# Search over biaxial strain in the (10-10) plane for a chosen volume per atom of WB2 (P6_3/mmc)

At which biaxial strain in the (10-10) plane does the volume per atom of WB2 (P6_3/mmc) reach 9.113 Å³, within 0.010 Å³? I answer this with PBE calculations in VASP. Only the following settings can be used for a run: -1, -0.5, 0, +0.5 and +1 %.

At 0 %, the first calculation yields 9.251 Å³. The value so far is too high. Since stretching a crystal usually gives it more volume, I moved to -0.5 %, which gave 9.183 Å³. The straight line through the last two results crosses the target at about -1.01 %. At the nearest setting, -1 %, I get 9.116 Å³. With that, the target is met and no further runs are needed.